The aim was to find which of 15 crystals of 5 elements had a mean nearest-neighbour distance of 1.8829 Å, within 0.0400 Å. The mean nearest-neighbour distance was calculated for one candidate at a time with PBEsol in VASP.

Each candidate's mean atomic mass, known beforehand, is given in the table below.

```
candidate       structure  mean atomic mass (u)
ScAl3GaInN6            Cm                 32.87
CsRbAl2As2O7         Imm2                 41.09
BaCaTiNbO6           Pmmm                 41.42
BaSrCaReS6            I-4                 64.36
Rb2Ti2Au2PN3         Fmm2                 73.36
Cd3HgPb2Te4Se2         Cm                135.05
Cs2NaLaBr5Cl         I4mm                 86.27
SiGeSnPbO8             P2                 46.22
TaNbW2C2N2             Pm                 86.70
CdCu4HgSn2Te8        Amm2                114.09
Sc2ZrAs2SeS          Pmmm                 63.14
Zn5CdTeSeS4            Cm                 64.51
NiPd2PtSiGe3           Pm                 89.07
TiNbAl3RhRu4         Amm2                 72.89
ScNbAlGaSb2            Cm                 79.68
```

The candidates were ordered using earlier results for crystals of 5 elements: in those, a higher mean atomic mass mostly meant a larger mean nearest-neighbour distance. The search began with Rb2Ti2Au2PN3, which gave 2.1449 Å. Too high, so the search moved to a lower mean atomic mass, choosing SiGeSnPbO8 at 46.22 u. It gave 1.8843 Å. This one fell within the tolerance and was taken as the result of the search for 1.8829 Å.